## Adjustment of share of Ni replaced by Pd toward a set lattice parameter b for Cs2Ni3Se4 (Fmmm)

The target was a lattice parameter b of 10.817 Å for Cs2Ni3Se4 (Fmmm), within 0.030 Å, reached by varying the share of Ni replaced by Pd. The calculations used PBE in CP2K. Runs were possible only at 0, 33.3, 66.7 and 100 %.

The first run, at 0 %, gave 10.726 Å. Run 1, at the end of the range, fell short of the target. The search therefore continued on the one remaining side with 66.7 %, which gave 10.937 Å. From a straight line through the last two points, the target lay at about 29 %. A run at the nearest available setting, 33.3 %, returned 10.838 Å. As this lay within the tolerance, the search stopped here, having used three runs.